Finding a crystal with a wanted band gap among crystals that contain zinc

This part looks for a crystal among 12 crystals that contain zinc whose band gap is 2.81 eV, with a tolerance of 0.10 eV. Candidates are calculated one after the other with LDA, using Quantum ESPRESSO. The crystal structures used here had been relaxed beforehand with a different method, PBEsol. Each candidate's mean atomic mass is known in advance and appears in the table below.

| candidate | structure | mean atomic mass (u) |
|---|---|---|
| Zn2SeO | P-4m2 | 56.4 |
| Mg2Zn2SeS3 | P3m1 | 44.3 |
| HfZnN2 | I4_1/amd | 68.0 |
| Zn2AuPtGe2 | R3m | 111.3 |
| ZnPbS2 | R-3m | 84.2 |
| Ca2ZnN2 | I4/mmm | 34.7 |
| MgZnTe2 | P3m1 | 86.2 |
| Zn2AuIrGe2 | R3m | 110.9 |
| Zn6BeHgS8 | P3m1 | 53.6 |
| ZnAl2O4 | spinel | 26.2 |
| MgZnO2 | Pmn2_1 | 30.4 |
| Zn3CdHgS5 | R3m | 66.9 |

For crystals that contain zinc, previous calculations suggest that a higher mean atomic mass usually goes together with a smaller value of the band gap. The search made use of this trend. The first candidate is ZnAl2O4, and its band gap comes out as 4.01 eV. This is too high, so the next candidate has a higher mean atomic mass: Zn2SeO, with 56.4 u. It gives 0.00 eV. The last two results give a straight line. The target lies at a mean atomic mass of about 35.2 u. Of the candidates left, Ca2ZnN2 is closest (34.7 u). It gives 0.66 eV. The value is too low. The next choice is therefore MgZnO2, which has a lower mean atomic mass of 30.4 u, and its result is 1.83 eV. At this point the search has to end. The results so far, read together with the rule we followed, point to a mean atomic mass somewhere between 26.2 u and 30.4 u, but there is no candidate left to try in that interval. Of the four runs, the one for MgZnO2 came nearest, giving 1.83 eV.